**Screening crystals of space group R3m that contain nitrogen for a target bulk modulus**

Using PET-OMAD-S in UPET, we look for a crystal with a bulk modulus of 53 GPa, within 8 GPa, among 13 crystals of space group R3m that contain nitrogen. The candidates are calculated one by one. We start from the formation energy of each candidate, which earlier calculations provide. The values are collected below.

| candidate | formation energy (eV/atom) |
|---|---|
| Ga3In2N5 | −0.2986 |
| AlBSbN | −0.2784 |
| Mg4SiSn3N8 | −0.4790 |
| Ga5As2PN2 | −0.1683 |
| Hf3Ta2Nb2N7 | −1.4819 |
| Ga5As2P2N | −0.2314 |
| AlBN2 | −1.0574 |
| Ga2In3Sb4N | 0.0809 |
| In5As2PN2 | 0.0657 |
| CaZrPN | −1.3773 |
| HfVCN | −1.1387 |
| AlGaB2N4 | −0.8447 |
| YScN2 | −1.6178 |

For crystals of space group R3m that contain nitrogen, a higher formation energy mostly goes with a lower bulk modulus, according to earlier results. This helps us decide which candidate to try.

1. First we calculate Ga5As2P2N and obtain 80 GPa.
2. Too high. Next is In5As2PN2, whose formation energy is higher, at 0.0657 eV/atom. Its result is 72 GPa.
3. The result is above the target. We therefore pick a crystal with a higher formation energy, Ga2In3Sb4N (0.0809 eV/atom), and get 49 GPa.

This is within the tolerance, so this crystal is the one we were looking for.